# Finding the right surface energy among films with (010) faces that contain tellurium

Here the search runs over 13 films with (010) faces that contain tellurium: the aim is a surface energy of 0.840 J/m², within 0.030 J/m², and each candidate is calculated on its own with PET-MAD-S 1.6 in UPET 0.3.1. Here are the candidates alongside their mean nearest-neighbour distance, as found in earlier calculations.

```
candidate        crystal structure    film  mean nearest-neighbour distance (Å)
Pb4Te2SeS(010)                C2/m   8.8 Å                                2.866
Pt2TeSe2S(010)                  Cm   5.7 Å                                2.405
CoTe2(010)                    Pnnm   9.3 Å                                2.507
RuTeSe(010)                 Pmn2_1  18.5 Å                                2.501
Ge2BiSbTe5(010)                 Cm  12.1 Å                                2.809
Cd2HgTe2S(010)                Imm2   6.7 Å                                2.666
Cd2TeSe(010)                Pmn2_1   8.9 Å                                2.677
GeSnTeS(010)                    Cm   4.2 Å                                2.509
Ag2SnTe2Se(010)             Cmc2_1   6.7 Å                                2.681
Sb2Te3(010)                   Immm   6.3 Å                                2.858
Ge2SnTe2S(010)                  Cm   6.3 Å                                2.613
Pt6Te5S(010)                    Cm   5.8 Å                                2.510
FeTe2(010)                    Pnnm  15.4 Å                                2.512
```

Previous results for films with (010) faces that contain tellurium suggest a useful rule: where the mean nearest-neighbour distance is larger, the surface energy is mostly lower. The search makes use of this. Beginning with Ge2BiSbTe5(010), we obtain a surface energy of 0.092 J/m². Since the value is below the target, a crystal with a smaller mean nearest-neighbour distance comes next. RuTeSe(010), whose mean nearest-neighbour distance is 2.501 Å, yields 0.968 J/m². A linear estimate from the two latest results places the target at about 2.546 Å in mean nearest-neighbour distance. FeTe2(010), at 2.512 Å, is the closest remaining candidate, giving 0.822 J/m². That settles it: this is the crystal that meets the target of 0.840 J/m².